To find the pressure at which Y2MgGeS6 (P-6m2) has a volume per atom of 21.27 Å³ (within 0.10 Å³), I ran PBE calculations in Quantum ESPRESSO. The set of possible settings is fixed: 0, 2, 4 and 8 GPa.

The first run, at 0 GPa, gives 23.74 Å³. So far the value is too high. The next setting follows from the fact that pressure lowers the volume per atom, which points to 2 GPa. Its result is 22.98 Å³.

The straight line through the two most recent points crosses the target at about 6.5 GPa. Running at 8 GPa, the nearest option, gives 21.33 Å³. That result is within the tolerance of the target, which ends the search.

The table below lists every run from the steps above in chronological order.

```
pressure (GPa)  volume per atom (Å³)
0                              23.74
2                              22.98
8                              21.33
```